**Finding the biaxial strain in the (110) plane at which Sr3HfTiO7 (I4mm) reaches a target volume per atom**

For Sr3HfTiO7 (I4mm), the biaxial strain in the (110) plane is varied until the volume per atom comes to 13.99 Å³, within 0.02 Å³. The calculations use r2SCAN in VASP. Runs are possible at 0, +0.75, +1.5 and +2.25 % only.

A first calculation at 0 % yields 13.84 Å³. Because stretching a crystal usually gives it more volume, a value that is too low calls for a move toward +1.5 %. That run gives 14.12 Å³. The last two results, joined by a straight line, reach the target at about +0.80 %. At +0.75 %, the nearest available setting, the result is 13.98 Å³. That meets the target of 13.99 Å³. Search complete.